Calculations with GFN1-xTB in tblite were used to determine at which strain along [0001] under uniaxial stress the mean nearest-neighbour distance of CuI (wurtzite) comes to 2.6866 Å, within 0.0005 Å. Runs are available at -0.8, 0, +0.8 and +1.6 % and at no other settings, which means the setting in question can only be one of these.

The initial run is made at 0 % and gives 2.6819 Å. It is known that stretching a crystal usually moves its atoms apart. With the current value too low, this pointed the search toward +0.8 %, and the run there gave 2.6848 Å.

From a straight line through the last two runs, the target should be reached at about +1.30 %. The next run is therefore made at +1.6 %, the nearest setting available, and gives 2.6864 Å. That is close enough to 2.6866 Å to fall within the tolerance, and no further runs were needed.

Each run mentioned above appears in the table that follows, listed in the sequence in which it was made.

| strain (%) | mean nearest-neighbour distance (Å) |
|---|---|
| 0 | 2.6819 |
| 0.8 | 2.6848 |
| 1.6 | 2.6864 |